Target for Au2O3 (Fdd2): volume per atom of 13.165 Å³, tolerance 0.007 Å³. The setting varied is strain along [001] under uniaxial stress. Calculations use PBEsol in VASP. We can compute at 0, +0.8, +1.6 and +2.4 %, and at no setting in between.

Starting at 0 %: 13.115 Å³.

As stretching a crystal usually gives it more volume, a value that is too low calls for a step toward +1.6 %. That run gives 13.211 Å³.

Drawing a line through the last two results gives about +0.83 %. At +0.8 % the result is 13.163 Å³.

That meets the target of 13.165 Å³ within tolerance. Search closed after three runs.